For LiCuBrCl (P3m1), we look for the thickness of a film with (11-20) faces that gives an electron affinity of 3.18 eV (within 0.03 eV). Calculations with PBEsol in the unnamed plane-wave code will tell us. The answer must come from the settings we can actually run. Those are 3.9, 7.8, 11.6 and 15.5 Å, and only those.

Our starting point is 7.8 Å. There the value is 2.92 eV. The result lies below the target. One run gives no direction, so we test 11.6 Å. That gives 3.13 eV. The value improved but has not reached the target. We push on to 15.5 Å. This gives 3.20 eV. This is close enough. At 15.5 Å we get 3.20 eV, which meets the target. We needed three runs.